A target effective hole mass among crystals that contain mercury

The task is to pick from 9 crystals that contain mercury the one whose effective hole mass is 0.409 mₑ, to within 0.010 mₑ. Each candidate in turn is calculated with PBE, using GPAW. The structures were relaxed beforehand with r2SCAN. From earlier calculations, the candidates have these minimum direct gaps:

```
candidate	structure	minimum direct gap (eV)
Zn2Cd3HgSe6	Cm	0.367
Ga2HgS4	Ama2	0.662
Cd4HgTe5	I-4	0.395
Be4HgTe5	I-4	2.271
Mg4HgTe5	I-4	1.601
Al2Hg3S6	R3	1.143
ZnBe5Cd3Hg3S12	P31m	0.811
MgCd2HgS4	P3m1	0.802
Zn2Cd3HgTe6	Cm	0.427
```

Earlier results on crystals that contain mercury show minimum direct gap and effective hole mass rising together in most cases. So a larger minimum direct gap points to a larger effective hole mass. MgCd2HgS4 is tried first. Its effective hole mass is 0.306 mₑ. Since the value is too low, the next candidate has a larger minimum direct gap. That is Al2Hg3S6, with 1.143 eV. Its result is 0.636 mₑ. A straight line through the last two results puts the target at a minimum direct gap of about 0.908 eV. The closest remaining candidate is ZnBe5Cd3Hg3S12, at 0.811 eV. It gives 0.402 mₑ. So this crystal is the one. The search took three runs.